**Biaxial strain in the (001) plane as a control of the in-plane stress in Si3GeO8 (Immm)**

We determine the biaxial strain in the (001) plane at which the in-plane stress of Si3GeO8 (Immm) reaches 6.39 GPa, within 1.00 GPa, using PBEsol calculations in VASP. Calculations are available only at -1.5, -0.75, +0.75 and +1.5 %.

The first run, at −0.75 %, gives −6.20 GPa. The value so far is too low. Since more stretching needs more tensile stress, the next run used +1.5 %, which gave 11.12 GPa.

From the last two runs, a linear estimate puts the target at about +0.89 %. The closest available setting is +0.75 %, which gives 5.77 GPa. The target of 6.39 GPa is thus met within the tolerance, and the search stops here.